Control of the volume per atom of Rb2InAgCl6 (Fm-3m) by the biaxial strain in the (001) plane

For Rb2InAgCl6 (Fm-3m), we search for the biaxial strain in the (001) plane that gives a volume per atom of 27.897 Å³, within 0.030 Å³, using PET-OMat-S+D3(BJ) as implemented in UPET 0.3.1. We compute this quantity only at -1.5, -1, -0.5 and 0 %.

We start at 0 % and obtain 28.136 Å³. Because stretching a crystal usually gives it more volume and the present value is too high, we choose −0.5 % as the next setting. It gives 27.965 Å³. Since the step points in the right direction but is too small, the next run is at −1 %. It yields 27.797 Å³. Between −1 % and −0.5 %, two adjacent settings, the result passes through the target of 27.897 Å³ without either run landing within the tolerance. The better of the two is −0.5 %, at 27.965 Å³. A linear estimate puts the crossing at roughly −0.70 %.